## Finding the biaxial strain in the (001) plane at which HfRh3 (Cu3Au type) reaches a target Fermi velocity

Calculations with PBE in FLEUR were used to determine the biaxial strain in the (001) plane at which HfRh3 (Cu3Au type) attains a Fermi velocity of 4.448 ×10⁵ m/s, within 0.004 ×10⁵ m/s. All calculations were performed on structures relaxed beforehand with PBEsol. Within this study, runs can be made at -3.6, -2.4, -1.2 and 0 % and at no other setting.

We started at 0 %, which gives 4.414 ×10⁵ m/s.

-2.4 % was tried next, because the first run, made at the end of the range of settings, gave a value that was too low and left candidates on one side only. It gave 4.449 ×10⁵ m/s. No further settings were tried, as this value falls within the tolerance. The search thus required two runs.